For LaIr2 (cubic Laves), I look for the strain along [110] under uniaxial stress that brings the volume per atom to 19.409 Å³, with a tolerance of 0.010 Å³. Each run is a SevenNet-l3i5 calculation in SevenNet 0.13.0. The settings at which I am able to carry out runs are -1.2, 0, +1.2 and +2.4 %.

At 0 % the calculation gives 19.343 Å³.

My result is too low at this point. Since stretching a crystal usually gives it more volume, the next setting should be +1.2 %. It gives 19.409 Å³.

The result is close enough to the target, so I end the search after two runs.